# Worked example: finding the share of Sb replaced by As at which TiCoSb (half-Heusler) reaches a chosen band gap

The task: find the share of Sb replaced by As at which TiCoSb (half-Heusler) has a band gap of 1.13 eV, give or take 0.01 eV. Each trial is a PBE calculation run in GPAW. For this exercise, a calculation can be done at 0, 25, 50, 75 and 100 %, but not in between or beyond these values.

Our first try is at 25 %, and it comes out at 1.10 eV. Since the result is too low and one point says nothing about the trend, we also try 0 %. This gives 1.07 eV.

A linear estimate from the last two runs puts the target at roughly 50 %. The nearest setting we can use is 50 %, which gives 1.13 eV. This is within the tolerance, so the search ends here.

To keep track of the steps, the following table gives each run in turn, starting with the first.

<table>
<tr><th>share replaced (%)</th><th>band gap (eV)</th></tr>
<tr><td>25</td><td>1.10</td></tr>
<tr><td>0</td><td>1.07</td></tr>
<tr><td>50</td><td>1.13</td></tr>
</table>